Candidates from crystals of space group Pmm2 that contain tin with a target formation energy

Among 11 crystals of space group Pmm2 that contain tin, a formation energy of -0.515 eV/atom (tolerance 0.100 eV/atom) is sought. Each candidate is calculated in turn with PBEsol using the unnamed code. From earlier calculations, the volume per atom values are as follows.

```
candidate       volume per atom (Å³)
NbGe2Sn                       23.942
Hf3SiGe2Sn2O16                11.097
CuPd5Sn2                      15.378
BaZr2SnO6                     14.509
ZrTiSnPbO6                    13.541
HfTiSn2O6                     13.352
VGe2Sn                        22.386
ZrHfSn2O8                     20.451
ZrSnPb2O6                     14.059
CuAu5Sn2                      18.049
Cu6GeSn                       13.041
```

In earlier results for crystals of space group Pmm2 that contain tin, the formation energy is mostly higher when the volume per atom is larger. This is used to choose the next candidate. The search starts with ZrTiSnPbO6, which gives -2.439 eV/atom. To bring the value up, CuAu5Sn2 is taken next, with a larger volume per atom of 18.049 Å³. It gives -0.062 eV/atom. The result exceeds the target. Next is a crystal with a smaller volume per atom, CuPd5Sn2 (15.378 Å³), which gives -0.472 eV/atom. This is the crystal that was looked for, after three runs.